# Determination of the biaxial strain in the (001) plane at which TiSiGe (Fdd2) attains a specified mean nearest-neighbour distance

Calculations with PBE in CP2K are used to establish the biaxial strain in the (001) plane that gives TiSiGe (Fdd2) a mean nearest-neighbour distance of 2.6377 Å, to within 0.0040 Å. Only the settings -1.6, -0.8, 0, +0.8 and +1.6 % can be used for runs.

The search is begun at 0 %, where 2.5986 Å is found.

The current value being too low, the next setting is taken on the side indicated by the fact that stretching a crystal usually moves its atoms apart. At +1.6 %, 2.6363 Å is found.

The target of 2.6377 Å is thus reached within the tolerance, and the search ends here.